Here the strain along [110] under uniaxial stress is varied until the mean nearest-neighbour distance of Si (diamond) comes to 2.3390 Å, allowing 0.0020 Å either way. Each run is an SCAN calculation in GPAW. The set of settings is fixed at -2.4, -1.2, 0, +1.2 and +2.4 %, and runs outside that set are not possible.

The first run, at 0 %, gives 2.3531 Å. Here it helps to recall that stretching a crystal usually moves its atoms apart. The value is currently too high, so the next run uses -2.4 % and gives 2.3328 Å. Drawing a straight line through the last two points puts the target near -1.7 %. I used -1.2 %, the closest available setting, and got 2.3428 Å. No setting hits the target. The target of 2.3390 Å lies between the results for -2.4 % and -1.2 %, which are neighbouring settings, but neither result is within tolerance. The closest is -1.2 %, with 2.3428 Å. A straight line between the two results reaches the target at about -1.7 %.